This search concerns Na3LiS4 (P3m1): which biaxial strain in the (0001) plane brings its strain normal to the plane to -0.69 %, within 0.07 %? Each run is a calculation with PET-OMat-S in UPET. The runs are restricted to the settings -2, -1, +1 and +2 %. Intermediate values cannot be computed.

Starting at -1 %, the result is 0.37 %. The value obtained is too high. Physically, a crystal that is stretched in a plane usually gets thinner across it. The search accordingly proceeds to +2 %, with a result of -0.72 %. This agrees with the target of -0.69 % within the tolerance. The search stops. For exactly -0.69 %, interpolation between the runs gives a setting of about +1.92 %.